This section follows a search for the biaxial strain in the (001) plane that gives FeC2S2N2 (P-1) an in-plane stress of 1.59 GPa, within 0.20 GPa, the in-plane stress being calculated with rVV10 in the unnamed plane-wave code. It should be kept in mind that the available settings are restricted to -1.6, -0.8, +0.8 and +1.6 %, and no calculation can be performed between or beyond them.

At −1.6 %, the starting point, the result is −1.89 GPa. It is known that more stretching needs more tensile stress. With the current value too low, this fixes the side on which the search must continue, and the run with +0.8 % returned 0.90 GPa.

A linear estimate from the last two results places the target at about +1.39 %, so the next run is made at +1.6 %, the closest setting available, and gives 1.70 GPa. With 1.70 GPa at +1.6 %, the target of 1.59 GPa is met, and the search ends after three runs.